Finding the strain along [001] under uniaxial stress that gives ZnSn3O4 (I4mm) a target effective hole mass

Calculations with PBE+D3(BJ) in CP2K are used to find at which strain along [001] under uniaxial stress the effective hole mass of ZnSn3O4 (I4mm) comes to 1.218 mₑ, within 0.005 mₑ. Only the settings -2, -1, 0, +1 and +2 % can be used.

A first calculation at 0 % yields 1.190 mₑ. The value is below the target. To find the direction, we run at -2 % and get 1.251 mₑ. Drawing a straight line through the last two results gives about -0.9 %. At -1 %, the nearest setting, the result is 1.216 mₑ. The target is met within the tolerance, and the search is complete.